For AlGa4InAs2P4 (Cm), which biaxial strain in the (100) plane gives a minimum direct gap of 1.153 eV? Within 0.030 eV is close enough. Calculations with PBE+D4 in CP2K 2026.2 will tell. Before these calculations, each crystal structure had been relaxed with PBEsol. Bear in mind that the runs are limited to -2, -1, 0, +1 and +2 %.

Run one, at 0 %, returns 1.221 eV. The value is above the target. To find out which way to move, we add a run at +2 %. This gives 0.884 eV. The results at 0 % and +2 % bracket the target. We try +1 %, which lies between them, and get 1.056 eV. Here no setting is good enough. The target, 1.153 eV, lies between the results for 0 % and +1 %, which are neighbours. Both are outside the tolerance. Of the two, 0 % comes closest with 1.221 eV. Interpolating linearly, the target would be reached at about +0.4 %.

The following table gathers the runs just described. The order is that in which they were made.

<table>
<tr><th>strain (%)</th><th>minimum direct gap (eV)</th></tr>
<tr><td>0</td><td>1.221</td></tr>
<tr><td>2</td><td>0.884</td></tr>
<tr><td>1</td><td>1.056</td></tr>
</table>